**The pressure that gives InBi3S6 (R3m) a chosen minimum direct gap**

At which pressure does the minimum direct gap of InBi3S6 (R3m) reach 0.75 eV? A deviation of 0.01 eV is allowed. The runs use optB86b-vdW in VASP 6.6.1. The crystal structures were relaxed beforehand with r2SCAN+D3(BJ). The settings at which a calculation may be performed are restricted to 0, 0.5, 1 and 1.5 GPa.

The first run is at 0 GPa. It gives 0.88 eV. The first run used a setting at one end of the range. Its result was too high. Only settings on one side remain. The next run uses 0.5 GPa. It gives 0.83 eV.

Draw a straight line through the last two results. It meets the target near 1.30 GPa. The closest setting is 1.5 GPa, which gives 0.75 eV. The target is 0.75 eV, and this is within the tolerance. We stop here.